### Finding the pressure that gives GaAuTe2 (R-3m) a specified mean nearest-neighbour distance

The task is to find the pressure at which the mean nearest-neighbour distance of GaAuTe2 (R-3m) reaches 2.919 Å, within 0.003 Å. This is answered by calculations with PET-OMat-S in UPET. Calculations can be carried out only at the following settings: 0, 1, 2 and 4 GPa.

Starting at 2 GPa, the calculation gives 2.888 Å.

The result so far is too low, and since pressure usually brings the atoms closer together, the setting 0 GPa is the appropriate next step. It gives 2.918 Å. The result agrees with the target of 2.919 Å within the tolerance, so the search is complete after two runs.